## Crystals of three elements with a target Young's modulus: a computational search

To identify which of 16 crystals of three elements has a Young's modulus of 227.4 GPa within 20.0 GPa, we compute the Young's modulus of individual candidates sequentially with PET-OMAD-S in UPET 0.3.1. The volume per atom of each candidate, known from earlier calculations, is listed below.

```
candidate  structure  volume per atom (Å³)
LaMg2Ag      Heusler                 23.63
Zn2PdPt         Pmmm                 13.83
V6BC3           Amm2                  9.04
HgCdTe2          R3m                 34.45
NbVIr6         Fm-3m                 14.14
Cu2AgPd       P4/mmm                 13.48
In3Au2Bi         R3m                 24.67
ReMoO6        P6/mmm                 14.69
NbWSi4          Cmmm                 13.87
TaCu2Ir       P4/mmm                 13.70
WSeO6           P4mm                 13.01
Al3Ru4Ge       Im-3m                 13.13
Ga4AsP3        P-4m2                 20.72
HfNbAl6         Cmmm                 16.29
Ga2CoRu       P4/mmm                 12.46
LiCuSb        P6_3mc                 17.44
```

The choice of the next candidate is informed by earlier results for crystals of three elements, in which the Young's modulus tends to be lower where the volume per atom is larger.

The search starts with V6BC3, which gives 488.1 GPa.

With the result too high, Ga4AsP3 is selected for its larger volume per atom (20.72 Å³). Its calculated value is 108.8 GPa.

A linear estimate places the target at a volume per atom of about 17.07 Å³. Among the candidates still available, LiCuSb (17.44 Å³) lies nearest and returns 64.6 GPa.

Contrary to the rule of thumb, LiCuSb moved the result away from the target. Evidently the volume per atom does not account for everything, and the search goes on. With the result too low, Ga2CoRu is selected for its smaller volume per atom (12.46 Å³). Its calculated value is 227.6 GPa.

This crystal is therefore the one sought, and the search ends after four runs.